## Finding the biaxial strain in its plane that gives Ga4Se3S (single layer) the wanted effective electron mass

My target is an effective electron mass of 0.218 mₑ for Ga4Se3S (single layer), with a tolerance of 0.004 mₑ. I vary the biaxial strain in its plane and calculate each setting with SCAN in GPAW 26.7.0. Before these calculations, the structures had been relaxed with PBEsol. I have set up calculations at -0.5, 0, +0.5 and +1 % only. Settings between these values are not possible.

My first calculation was at 0 %. The result is 0.254 mₑ.
That is too high, but from one run I cannot yet say which way the setting should change. A second run at +0.5 % gives 0.226 mₑ.
I kept going in the same direction, to +1 %, since the last step was not large enough. This gave 0.208 mₑ.
The search stops here without success. Between the neighbouring settings +0.5 % and +1 %, the result passes the target of 0.218 mₑ, but neither of them comes within the tolerance. Of the two, +0.5 % is closer, giving 0.226 mₑ. Linear interpolation between their results puts the target at about +0.72 %.

The table below lists all the runs I have described so far, in the order I made them.

| strain (%) | electron mass (mₑ) |
|---|---|
| 0 | 0.254 |
| 0.5 | 0.226 |
| 1 | 0.208 |